Which thickness of a film with (100) faces gives Ga3Co (P4_2/mnm) the required density of states near the Fermi level

PBEsol calculations in CP2K 2026.2 locate the thickness of a film with (100) faces that gives Ga3Co (P4_2/mnm) a density of states near the Fermi level of 0.489 states/eV per atom, within 0.010 states/eV per atom. We can run calculations only at 6.2, 9.3, 12.4 and 15.5 Å.

Starting at 12.4 Å, the result is 0.536 states/eV per atom. With the value too high and only one run done, we test 9.3 Å to find the direction. It returns 0.558 states/eV per atom.

The change goes the wrong way. The next run, at 15.5 Å on the other side, gives 0.492 states/eV per atom. The result lies within the tolerance, which ends the search after three runs.